Finding the thickness of a film with (11-20) faces that gives AlGaSbAs (P3m1) a chosen ionisation energy

This section determines the thickness of a film with (11-20) faces that brings the ionisation energy of AlGaSbAs (P3m1) to 5.01 eV within 0.02 eV. The calculations use PBE in Quantum ESPRESSO 7.5. The setting must come from the list 4.2, 6.3, 8.4 and 10.6 Å, as these are the only values at which a run is possible.

At 10.6 Å, the starting point, the calculation yields 4.87 eV. An extreme setting starts the search, and its result falls short of the target. This leaves candidates on one side only. Among them, 8.4 Å comes next and gives 5.00 eV. Here the result reaches the target of 5.01 eV within the tolerance, and the search ends.